Which of 9 crystals of space group R3m reaches a volume per atom of 29.5 Å³, within 0.7 Å³? To answer this, the volume per atom is calculated with rev-vdW-DF2 in CP2K, one candidate after another.

For all candidates the mean atomic mass is known in advance, as the following table shows.

```
candidate    mean atomic mass (u)
ScSb3Te3Se3                102.99
Ga2In2Sb3As                101.16
Ge2SnSb2Se6                 89.21
B2SbP                       43.59
Ge2SnSb2S6                  63.62
Ge2SnSb2Te6                115.74
Bi2Te2S                    141.04
GaIn3Sb2P2                  89.96
InBN2                       38.41
```

Among crystals of space group R3m, a higher mean atomic mass has mostly gone together with a larger volume per atom in earlier results, which provides a guide for the search.

The search begins with InBN2, whose volume per atom comes out as 10.8 Å³. Because the value is below the target, Ge2SnSb2Te6 is tried next, since its mean atomic mass of 115.74 u is higher. It returns 32.4 Å³. A straight line through the last two results puts the target at a mean atomic mass of about 105.36 u. Among the remaining candidates, ScSb3Te3Se3 comes nearest, with 102.99 u, and it gives 29.7 Å³. This crystal is therefore the one that was sought, and the search ends here.